**Searching crystals that contain lead for a crystal with the bulk modulus I need**

The search covers 10 crystals that contain lead, looking for a bulk modulus of 67 GPa within 2 GPa, and each candidate is calculated individually with PET-MAD-S 1.6 in UPET 0.3.1. Earlier calculations already give the mean nearest-neighbour distance for every candidate, as listed here:

\begin{tabular}{lr}
\hline
candidate & mean nearest-neighbour distance (Å) \\
\hline
ZnPbS2 (R3m) & 2.499 \\
Cs4Sn3PbI12 (I4/m) & 3.306 \\
CdSnPb2S4 (P4/mmm) & 2.913 \\
SiSn2Pb5 (P3m1) & 2.823 \\
Ga5GePb2 (P3m1) & 2.629 \\
Si4PbC5 (I-4) & 1.926 \\
Ca3PbF8 (Cmmm) & 2.378 \\
Si5Ge8Pb3 (Pmm2) & 2.488 \\
Ge7Pb (Amm2) & 2.506 \\
Ta2SnPbS4 (P-3m1) & 2.577 \\
\hline
\end{tabular}

For crystals that contain lead, earlier results show that the bulk modulus is mostly lower where the mean nearest-neighbour distance is larger, so the search follows that trend.

For the first candidate, SiSn2Pb5, the calculated bulk modulus is 36 GPa. That is too low, so the next candidate should have a mean nearest-neighbour distance that is smaller: Ta2SnPbS4, with 2.577 Å. It gives 68 GPa. Since this meets the target value 67 GPa, the search is finished.